I searched 8 crystals that contain lutetium for one with a band gap of 3.260 eV, allowing 0.200 eV either way. The band gap of each candidate came from a separate LDA calculation in GPAW 26.7.0. For the crystal structures, a relaxation with another method, PBE, was done first. Before starting, we already had the mean atomic mass for all candidates, given in the following table.

| candidate | structure | mean atomic mass (u) |
|---|---|---|
| LuScBi2O6 | P3m1 | 73.4 |
| LuYSi2O7 | C2 | 39.3 |
| LaLuAl2O6 | R32 | 46.4 |
| SrLuGaO4 | I4mm | 56.6 |
| CsRbLu2Se4 | P1 | 110.5 |
| LaLuSc2O6 | R32 | 50.0 |
| Lu2Al3Fe | R-3m | 81.1 |
| LuAl2 | cubic Laves | 76.3 |

For crystals that contain lutetium, earlier results suggest a trend: the mean atomic mass and the band gap tend to move in opposite directions, so those with a higher mean atomic mass mostly have a smaller band gap. This guides which one to pick.

I started with LaLuAl2O6, which gives 4.841 eV. That is too high, so the next candidate should have a higher mean atomic mass: LuScBi2O6, with a mean atomic mass of 73.4 u. It gives 1.624 eV. From a linear estimate based on the last two results, a mean atomic mass of about 59.7 u is needed. Among the remaining crystals SrLuGaO4, at 56.6 u, is nearest to that. It gives 3.348 eV. SrLuGaO4 meets the target with 3.348 eV, after three runs.